### Screening films that contain selenium for a wanted minimum direct gap

Goal: among 12 films that contain selenium, find one with a minimum direct gap of 1.8 eV (tolerance 0.1 eV). Each candidate is calculated separately in VASP at the PBEsol level.

Listed here: mean nearest-neighbour distance for every candidate, taken from earlier calculations.

<table>
<tr><th>candidate</th><th>crystal structure</th><th>film</th><th>mean nearest-neighbour distance (Å)</th></tr>
<tr><td>Sn4PbSe5(110)</td><td>I4/mmm</td><td>12.0 Å</td><td>2.8038</td></tr>
<tr><td>MgCdSeS(11-20)</td><td>P3m1</td><td>6.3 Å</td><td>2.4542</td></tr>
<tr><td>Bi3SbTe3Se3(010)</td><td>Cm</td><td>8.5 Å</td><td>2.7357</td></tr>
<tr><td>Cd2TeSe(11-20)</td><td>R3m</td><td>11.1 Å</td><td>2.6495</td></tr>
<tr><td>MgSe(110)</td><td>zinc blende</td><td>16.8 Å</td><td>2.5410</td></tr>
<tr><td>GaAgTeSe(11-20)</td><td>P3m1</td><td>3.8 Å</td><td>2.4967</td></tr>
<tr><td>Sb4Te3Se3(010)</td><td>C2/m</td><td>4.2 Å</td><td>2.6424</td></tr>
<tr><td>Sn2SeS(11-20)</td><td>R-3m</td><td>8.3 Å</td><td>2.6710</td></tr>
<tr><td>Pb5SeS4(11-20)</td><td>R-3m</td><td>8.4 Å</td><td>2.7401</td></tr>
<tr><td>Zn3Te2Se(100)</td><td>Imm2</td><td>6.3 Å</td><td>2.4692</td></tr>
<tr><td>ZnCd4Te4Se(11-20)</td><td>R3m</td><td>4.5 Å</td><td>2.6408</td></tr>
<tr><td>MgZnSeS(11-20)</td><td>R3m</td><td>6.0 Å</td><td>2.3552</td></tr>
</table>

Guide for the choice: in earlier results for films that contain selenium, a larger mean nearest-neighbour distance mostly comes with a smaller minimum direct gap. Starting with Sn4PbSe5(110), the minimum direct gap comes out at 0.4 eV. The result is below target. Next comes GaAgTeSe(11-20), whose mean nearest-neighbour distance is smaller at 2.4967 Å, and it gives 1.7 eV. This is the crystal that was looked for, so the search stops here.